This search varies the strain along [010] under uniaxial stress for CuAg2Sn (Pm). The target density is 9.146 g/cm³, within 0.004 g/cm³. Each run is a calculation with PBE in VASP 6.6.1. Calculations can be done at 0, +1.2, +2.4 and +3.6 % and at no other setting.

Run 1 is at +2.4 %. It gives 9.177 g/cm³. The value so far is too high. Since stretching a crystal usually lowers its density, the next setting is +3.6 %. It gives 9.145 g/cm³. This is close enough. The search stops. Interpolation between the runs puts exactly 9.146 g/cm³ at about +3.56 %.